This search looks for the strain along [110] under uniaxial stress that gives InP (zinc blende) a volume per atom of 26.557 Å³ ± 0.020 Å³. The runs are made with PBE in CP2K. Results can be obtained at -3, -2, -1 and 0 % only.

A first calculation at 0 % yields 26.692 Å³. So far the value is too high. It is known that stretching a crystal usually gives it more volume. This points to -2 % as the next setting. The result is 26.434 Å³. The linear estimate from the last two runs is about -1.0 %. The next run uses the nearest available setting, -1 %, and gives 26.565 Å³. This matches the target of 26.557 Å³ within the tolerance. The search stops here.